The task is to find, among 9 crystals that contain potassium, one with an electronic permittivity of 2.04, within 0.09. Candidates are calculated one by one with PBEsol in VASP 6.6.1. We start from known values. Earlier calculations give the following minimum direct gap for the candidates:

```
candidate,structure,minimum direct gap (eV)
K2GeSnO4,C2,2.645
KNaTe,P4/nmm,1.962
KI,CsCl type,3.676
K2SrNb2O7,I4/mmm,1.919
K2PtCl6,Fm-3m,1.696
Cs2KYCl6,Fm-3m,5.146
KNa2AuO2,I4mm,2.293
KNO2,Cm,2.562
CsKH2F4,I422,6.489
```

For crystals that contain potassium, a larger minimum direct gap mostly goes with a lower electronic permittivity. We use this to pick the next candidate.

The search begins with Cs2KYCl6, whose electronic permittivity is 2.66. The last result is too high. So a crystal with a larger minimum direct gap is next: CsKH2F4, with 6.489 eV. It gives 2.04. That is close enough to 2.04. This crystal is the answer.